For VWSe2N2 (P4/mmm), the maximum atomic spin moment depends on the biaxial strain in the (001) plane. The search seeks a maximum atomic spin moment of 0.941 μB, within 0.030 μB. The calculations use GPAW with PBE. All structures were first relaxed with PBE+D3(BJ). The values were then calculated on these structures. The possible settings are -3, -1.5, 0, +1.5 and +3 %. Values between them were not calculated.

The first run is made at +3 %. The result is 1.097 μB. A result that is too high at an extreme setting leaves settings on one side only. The search therefore continued with +1.5 %. This run gave 1.042 μB. A linear estimate from the last two runs puts the target near -1.3 %. The closest setting is -1.5 %, which gives 0.791 μB. A straight line through the last two runs reaches the target at about +0.3 %. The nearest available setting is 0 %. It gives 0.940 μB. The value is within the tolerance of the target, so the search stopped.

Each run described above is listed below. The rows follow the order of the runs.

| strain (%) | max. spin moment of an atom (μB) |
|---|---|
| 3 | 1.097 |
| 1.5 | 1.042 |
| -1.5 | 0.791 |
| 0 | 0.940 |